To determine which of 13 films that contain sulfur has an electron affinity of 4.2 eV (tolerance 0.1 eV), successive r2SCAN calculations were performed in GPAW, one candidate at a time.

The band gap of each candidate, as obtained in earlier calculations, appears in the table below.

\begin{tabular}{lrrr}
\hline
candidate & crystal structure & film & band gap (eV) \\
\hline
BaNa2S2(11-20) & P-3m1 & 9.1 Å & 2.969 \\
YTlS2(11-20) & R-3m & 4.0 Å & 2.881 \\
SnS2(001) & Fd-3m & 10.4 Å & 1.222 \\
K2S(111) & antifluorite & 12.7 Å & 2.557 \\
PbSO3(010) & P2\_1/m & 10.8 Å & 3.432 \\
ZrHfS4(100) & I-4m2 & 5.1 Å & 1.617 \\
SnSeS(110) & Imma & 5.3 Å & 1.264 \\
CdS(110) & zinc blende & 10.3 Å & 1.949 \\
Mg2SeS(100) & Pmmn & 7.5 Å & 2.174 \\
TlS(100) & I4/mcm & 7.7 Å & 1.686 \\
MgCdS2(11-20) & P3m1 & 8.2 Å & 2.975 \\
ZnCu2GeSe2S2(010) & Pmn2\_1 & 13.2 Å & 0.910 \\
CdHgS2(100) & Pca2\_1 & 7.2 Å & 1.673 \\
\hline
\end{tabular}

In previous work on films that contain sulfur, crystals with a larger band gap were found for the most part to have a smaller electron affinity. This observation informed the order in which candidates were examined. For the first candidate, Mg2SeS(100), the calculation gave 3.2 eV. The result lies below the target. The next candidate, ZrHfS4(100), has a smaller band gap (1.617 eV) and gave 4.9 eV. Joining the last two results by a straight line gives a band gap of approximately 1.846 eV for the target. The candidate nearest to this, CdS(110) (1.949 eV), returned 4.3 eV. As the value lies within the tolerance, this is the crystal sought, found after three runs.